### Exercise: finding a target band gap among crystals that contain phosphorus

Among 13 crystals that contain phosphorus, which one has a band gap of 1.25 eV, to within 0.08 eV? Each candidate is calculated in turn with revTPSS, using VASP. Structural relaxation was done beforehand, with r2SCAN. We already know the mean atomic mass of all the candidates. The values are listed below.

| candidate | structure | mean atomic mass (u) |
|---|---|---|
| GaIn6As6P | R3m | 88.51 |
| BPS4 | I-4 | 28.34 |
| Ga5P4N | Imm2 | 48.65 |
| FePO4 | P6_422 | 25.14 |
| CoPdAsP | Pmm2 | 67.81 |
| BeIn2P2S | P-6m2 | 55.44 |
| Ga4In4As7P | Pm | 80.85 |
| Al7Sb2As2P3 | R3m | 48.23 |
| Lu4AsPSe3 | P-6m2 | 115.85 |
| Ga5As2P2N | R3m | 57.44 |
| Ta2NbPN2 | Pm | 85.63 |
| AlP | wurtzite | 28.98 |
| Al5SbAs3P | R3m | 51.24 |

Earlier results for crystals that contain phosphorus show that those with a higher mean atomic mass mostly have a smaller band gap, and we use this to guide the choice.

1. The search begins with Ta2NbPN2, for which the result is 0.00 eV.
2. The value lies below the target, and the next choice is therefore Al7Sb2As2P3, with a lower mean atomic mass of 48.23 u. Its result is 0.34 eV.
3. This is too low, so the next candidate should have a lower mean atomic mass: FePO4, with 25.14 u. It gives 1.30 eV.

This is the crystal we were looking for, so the search stops here.